Question: what strain along [111] under uniaxial stress gives FeCo (CsCl type) a density of 8.274 g/cm³, within 0.009 g/cm³? The runs below use PET-OMat-S as implemented in UPET. Available settings: -2, -1, 0, +1 and +2 %. Calculations at other settings are not possible.

Starting at 0 %, I get 8.303 g/cm³. The value so far is too high. Since stretching a crystal usually lowers its density, I moved to +2 %, which gives 8.214 g/cm³. Fitting a straight line to the last two runs, I expect the target near +0.7 %. The run at +1 %, the nearest option, gives 8.258 g/cm³. The search ends without a match. Results for 0 % and +1 %, adjacent settings, fall on either side of 8.274 g/cm³, and both are outside the tolerance. +1 % comes closest at 8.258 g/cm³. Interpolating linearly between them, I estimate the target setting at about +0.6 %.